The biaxial strain in the (0001) plane at which the mean nearest-neighbour distance of GaS (P6_3/mmc) reaches 2.342 Å, within 0.003 Å, was determined from PET-MAD-S 1.6+D3(BJ) calculations performed with UPET 0.3.1. The available settings are restricted to -1.5, 0, +1.5 and +3 %.

The first calculation, performed at 0 %, yielded 2.327 Å.

The value obtained so far was too low. Since stretching a crystal usually moves its atoms apart, the search moved to +1.5 %, which gave 2.344 Å.

The target of 2.342 Å is thus met within the tolerance, and the search was concluded after two runs.

Exactly 2.342 Å would be reached at approximately +1.32 %, as estimated by interpolation between the runs.